Using PBE+U in VASP 6.6.1, we calculate the volume per atom of 11 crystals of space group Pbam one at a time until one reaches 14.4 Å³, within 0.5 Å³.

Each candidate's mean atomic mass is known already. These values are listed below.

```
candidate,mean atomic mass (u)
Sr3Eu2Sn2P6,76.16
K2FeNiF6,30.67
Y2Cr2Al2O9,31.98
Gd5In4Pd2,132.58
Al2Ni2Bi2O9,48.89
Y2Al2Co2O9,32.91
Mn4Bi2O9,52.11
KCrOF3,27.35
Gd5Mg2As6,98.80
Eu2GaNi2,98.21
CrBe2O4,19.15
```

Among crystals of space group Pbam, a higher mean atomic mass has mostly gone together with a larger volume per atom in earlier results. This trend, which we apply only within crystals of space group Pbam, guides our choice.

For the first candidate, Eu2GaNi2, the calculation gives 22.0 Å³.

Since the result is above the target, we turn to a crystal with a lower mean atomic mass, namely Mn4Bi2O9 (52.11 u). It gives 14.2 Å³.

The search is thus finished after two runs, since this crystal is the one we set out to find.